**Finding the biaxial strain in the (0001) plane that gives TaNbC2 (P-6m2) a chosen mean nearest-neighbour distance**

For TaNbC2 (P-6m2), we search for the biaxial strain in the (0001) plane that gives a mean nearest-neighbour distance of 2.2711 Å within 0.0010 Å. The calculations use PET-MAD-S 1.6 in UPET 0.3.1. The available settings are -1.5, -0.75, 0, +0.75 and +1.5 %, and no others.

The search begins at −0.75 %, where the result is 2.2564 Å.

The value so far is too low. Since stretching a crystal usually moves its atoms apart, the next run moves to 0 %, which gives 2.2636 Å.

A straight line through the two latest results crosses the target near +0.78 %. We therefore calculate at +0.75 %, the nearest setting, and get 2.2712 Å.

The result meets the target within the tolerance, and the search stops after three runs.

The following table gathers all runs from this section in the order of their execution.

```
strain (%),mean nearest-neighbour distance (Å)
-0.75,2.2564
0,2.2636
0.75,2.2712
```